How to find the share of Sn replaced by Pb that gives Si3Ge8Sn3 (Cm) a wanted mean nearest-neighbour distance

Using PBE in SIESTA, we calculate the mean nearest-neighbour distance of Si3Ge8Sn3 (Cm) at several settings of the share of Sn replaced by Pb, looking for the one that gives 2.527 Å within 0.001 Å. Runs are available at 0, 33.3, 66.7 and 100 % and at no other settings.

A first calculation at 33.3 % yields 2.521 Å.

This falls short of the target. To find out which way to move, we make a second run at 100 %, which gives 2.536 Å.

Drawing a straight line through the last two results, we expect the target near 60 %. We run at 66.7 %, the closest setting we can use, and get 2.527 Å.

That is within the tolerance, and no further runs are needed.

Below is the full list of runs from the steps above, kept in the order in which they were made.

| share replaced (%) | mean nearest-neighbour distance (Å) |
|---|---|
| 33.3 | 2.521 |
| 100 | 2.536 |
| 66.7 | 2.527 |